Goal: a volume per atom of 18.73 Å³ (tolerance 0.01 Å³) for AgAu2Sn (Amm2), by adjusting the strain along [001] under uniaxial stress. Method: PBEsol in SIESTA. My runs are restricted to a fixed set of settings, namely 0, +1.5, +3 and +4.5 %.

The first run, at 0 %, gave 18.61 Å³.

So far the result is too low. It is known that stretching a crystal usually gives it more volume. On that basis I continued with +3 %, which gave 18.73 Å³. The result lies within the tolerance of the target, so no further runs are needed.